Elastic constant C13 across crystals that contain copper: search for a target value

Candidates come from a set of 9 crystals that contain copper, and r2SCAN+rVV10 calculations in the unnamed plane-wave code give the elastic constant C13 of each in turn until one reaches 59.28 GPa, within 2.00 GPa.

Earlier calculations give the mean nearest-neighbour distance of each candidate, as listed below.

```json
[
  {"candidate": "ScAlCu2O4 (P-3m1)", "mean nearest-neighbour distance (Å)": 1.88},
  {"candidate": "Cu2SeS (P-6m2)", "mean nearest-neighbour distance (Å)": 2.48},
  {"candidate": "AlGaCu2O4 (P-3m1)", "mean nearest-neighbour distance (Å)": 1.87},
  {"candidate": "AlInCu2O4 (P-3m1)", "mean nearest-neighbour distance (Å)": 1.89},
  {"candidate": "GaCuSe2 (P-4m2)", "mean nearest-neighbour distance (Å)": 2.40},
  {"candidate": "CrCu2S4 (P-42m)", "mean nearest-neighbour distance (Å)": 2.16},
  {"candidate": "Cu3AgO2 (R-3m)", "mean nearest-neighbour distance (Å)": 1.88},
  {"candidate": "Sr2CuTeO6 (I4/m)", "mean nearest-neighbour distance (Å)": 2.07},
  {"candidate": "InCuSe2 (I-42d)", "mean nearest-neighbour distance (Å)": 2.46}
]
```

Earlier results for crystals that contain copper show that those with a larger mean nearest-neighbour distance mostly have a lower elastic constant C13. This guides the choice of the next candidate. First, we calculate InCuSe2 and obtain 55.94 GPa. To bring the result up toward the target, we choose a smaller mean nearest-neighbour distance: GaCuSe2 with 2.40 Å, giving 60.50 GPa. This crystal matches the target of 59.28 GPa, so no further candidate is needed.